The biaxial strain in the (001) plane at which ZrHfTiGeO8 (I-4) reaches a set mean nearest-neighbour distance

This section looks for the biaxial strain in the (001) plane that gives ZrHfTiGeO8 (I-4) a mean nearest-neighbour distance of 1.887 Å, within 0.002 Å. All runs use PBE in VASP. Calculations are available only at 0, +1, +2 and +3 %.

A first calculation at 0 % yields 1.881 Å. A result that is too low calls for a change of setting. The change is chosen because stretching a crystal usually moves its atoms apart. +2 % is taken next. It yields 1.901 Å. A straight line through the last two runs reaches the target at about +0.6 %. The nearest available setting is +1 %. It gives 1.891 Å. 0 % and +1 % are neighbouring settings. The target of 1.887 Å lies between their results. Neither result is within the tolerance. The closer one is +1 %, with 1.891 Å. A straight line between the two results reaches the target at about +0.6 %.